This entry identifies which of 8 films that contain aluminium has an ionisation energy of 4.700 eV, within 0.050 eV. It calculates the ionisation energy for one candidate at a time with PBE in CP2K. Before these calculations, a relaxation with PBEsol fixed the crystal structures.

Earlier calculations give the band gap of each candidate, as the following table lists.

```
candidate,crystal structure,film,band gap (eV)
VAlC2(11-20),R3m,9.8 Å,0.8
Al2CS(11-20),P3m1,8.6 Å,1.4
AlGaIn2O6(11-20),R-3,7.9 Å,1.4
Al5Sb4As(11-20),R3m,8.6 Å,0.8
AlAuAsBr(010),Cc,18.2 Å,1.7
AlInCu2O4(010),C2/m,6.1 Å,0.4
Al2In3SbAs4(010),Cm,4.3 Å,1.6
Al2In2S5O(100),C2,18.1 Å,0.9
```

For films that contain aluminium, earlier results link a larger band gap to a higher ionisation energy in most cases. The choice of the next candidate follows this trend. The search starts with VAlC2(11-20), whose ionisation energy comes out at 4.614 eV. That is too low, so the next candidate has a larger band gap: Al2CS(11-20), with a band gap of 1.4 eV. It gives 4.725 eV. With this match, the search concludes after two runs.